For Na4SeS (P4/mmm), the biaxial strain in the (001) plane is sought at which the mean nearest-neighbour distance comes to 2.7972 Å within 0.0020 Å. The runs use LDA in CP2K. Calculations are available only at the following settings: -2, -1, 0, +1 and +2 %.

Starting at 0 %, the value comes out as 2.8068 Å. The value so far is too high. Since stretching a crystal usually moves its atoms apart, the next run uses -2 %, which gives 2.7856 Å.

A linear estimate from the last two runs points to about -0.9 %. The closest setting available is -1 %, which gives 2.7983 Å. This is within the tolerance, which ends the search after three runs.